This part of the data set records a search for the biaxial strain in the (010) plane that brings the density of WMo3Se8 (Pmm2) to 7.52 g/cm³, to within 0.02 g/cm³, using calculations with r2SCAN+rVV10 in VASP 6.6.1. Runs can be carried out at -1.5, -0.75, 0, +0.75 and +1.5 % and at no other settings.

The initial run is made at 0 % and gives 7.37 g/cm³.

The value so far was too low, and since stretching a crystal usually lowers its density, the search moved to -0.75 %, which gave 7.45 g/cm³.

A linear estimate from the last two runs places the target near -1.41 %, so the next run is made at the nearest available setting, -1.5 %. It yields 7.53 g/cm³.

That result lies close enough to the target of 7.52 g/cm³, and no further runs were needed.

All of the runs discussed so far are collected in the following table, in the order in which they were made.

```
strain (%)	density (g/cm³)
0	7.37
-0.75	7.45
-1.5	7.53
```